# Finding the pressure that gives Al3Ni2 (P-3m1) a set product of resistivity and mean free path

Using PBEsol in the unnamed plane-wave code, we searched for the pressure giving a product of resistivity and mean free path of 13.36 ×10⁻¹⁶ Ω m² for Al3Ni2 (P-3m1), to within 0.02 ×10⁻¹⁶ Ω m². Runs were possible only at 0, 2, 4 and 6 GPa.

A first run at 6 GPa gave 13.06 ×10⁻¹⁶ Ω m². Because the first run, at an extreme setting, already gave a value that was too low, the search could only move in one direction. 4 GPa came next and gave 13.17 ×10⁻¹⁶ Ω m². A straight line through the last two runs reached the target at about 0.5 GPa. The nearest available setting was 0 GPa, which gave 13.40 ×10⁻¹⁶ Ω m². The results at 0 GPa and 4 GPa bracketed the target. A run at 2 GPa, between the two, gave 13.29 ×10⁻¹⁶ Ω m². No setting met the tolerance. The target of 13.36 ×10⁻¹⁶ Ω m² lay between the results for 0 GPa and 2 GPa, which are neighbouring settings, but neither was close enough. The closest was 0 GPa, at 13.40 ×10⁻¹⁶ Ω m², and a straight line between the two results reached the target at about 0.7 GPa.